Using GPAW 26.7.0 with RPBE, the workflow calculates the electron affinity of 11 single layers one by one until it finds a value of 2.4 eV, within 0.2 eV. The structures used here were relaxed beforehand with PBE, a separate method from the one used for the properties.

Each candidate's band gap has been calculated before, and the table below summarizes these results.

| candidate | band gap (eV) |
|---|---|
| ZrSeS | 0.8 |
| Sb2Te3 | 0.7 |
| ZrSnS4 | 0.4 |
| TaRhS4 | 0.5 |
| As2Se3 | 0.7 |
| Al7GaTe2Se2S4 | 1.6 |
| TiSnS4 | 0.2 |
| InBr | 2.5 |
| InCl | 2.9 |
| Sb2Se3 | 0.8 |
| Bi2Se3 | 1.2 |

In earlier results for single layers, crystals whose band gap is larger mostly have an electron affinity that is smaller, which serves as a guide for the selection.

Beginning with InCl, the workflow obtains an electron affinity of 2.1 eV. This is too low, so the next candidate should have a smaller band gap. The choice is Al7GaTe2Se2S4, whose band gap is 1.6 eV, and it gives 3.5 eV. Drawing a straight line through the two most recent results places the target near a band gap of 2.6 eV. The nearest remaining crystal is InBr, at 2.5 eV, which yields 2.3 eV. Since the result lies within the tolerance around the target of 2.4 eV, this crystal is the one sought, and the search is complete.